Screening films that contain titanium by ionisation energy

Using r2SCAN in the unnamed code, we go through 11 films that contain titanium one at a time, looking for an ionisation energy of 8.803 eV within 0.100 eV.

We start from known values. Earlier calculations give the following band gaps:

<table>
<tr><th>candidate</th><th>crystal structure</th><th>film</th><th>band gap (eV)</th></tr>
<tr><td>ThTi2O6(010)</td><td>C2/m</td><td>7.6 Å</td><td>3.5</td></tr>
<tr><td>KLaTiO4(100)</td><td>P4/nmm</td><td>5.7 Å</td><td>2.8</td></tr>
<tr><td>MgTiO3(0001)</td><td>R-3</td><td>9.4 Å</td><td>2.8</td></tr>
<tr><td>TiCoO3(0001)</td><td>R-3</td><td>9.3 Å</td><td>1.1</td></tr>
<tr><td>ZrTi3O8(010)</td><td>Cmmm</td><td>9.8 Å</td><td>1.9</td></tr>
<tr><td>Hf2Ti2SeO7(100)</td><td>–</td><td>12 Å, Se at the surface</td><td>1.5</td></tr>
<tr><td>Li2TiF6(001)</td><td>P4_2/mnm</td><td>9.1 Å</td><td>5.2</td></tr>
<tr><td>SrCaTi2O6(100)</td><td>I-42m</td><td>5.5 Å</td><td>3.6</td></tr>
<tr><td>Sc2TiSiO7(010)</td><td>Cm</td><td>13.0 Å</td><td>4.3</td></tr>
<tr><td>TiSiC2(11-20)</td><td>P3m1</td><td>6.4 Å</td><td>1.1</td></tr>
<tr><td>BaTiAg2S4(010)</td><td>I222</td><td>10.5 Å</td><td>1.0</td></tr>
</table>

Earlier results for films that contain titanium show that those with a larger band gap mostly have a higher ionisation energy. We use this to guide the choice.

The first candidate is ZrTi3O8(010), and its ionisation energy comes out as 7.360 eV. The value is too low. Going to a larger band gap, the next candidate is ThTi2O6(010) at 3.5 eV, giving 6.685 eV. This goes against the rule of thumb: ThTi2O6(010) takes us further from the target. The band gap is only part of the story, so we keep looking. Since the result is below the target, we pick Li2TiF6(001), with a larger band gap of 5.2 eV. Result: 8.848 eV. So this is the crystal we wanted, and the search ends here.